Setting the density of InAlN2 (P3m1) through the choice of biaxial strain in the (0001) plane

At which biaxial strain in the (0001) plane does the density of InAlN2 (P3m1) come to 5.26 g/cm³, within 0.01 g/cm³? This is determined with PBEsol in VASP 6.6.1. Runs exist for 0, +1.5, +3 and +4.5 % and for no other setting.

At +1.5 %, the first run yields 5.35 g/cm³. Because stretching a crystal usually lowers its density, a value that is too high calls for +4.5 %. This gives 5.17 g/cm³. A linear estimate from the last two runs puts the target at about +3.0 %. The nearest setting available is +3 %, which gives 5.26 g/cm³. The target of 5.26 g/cm³ is thus met within tolerance, after three runs.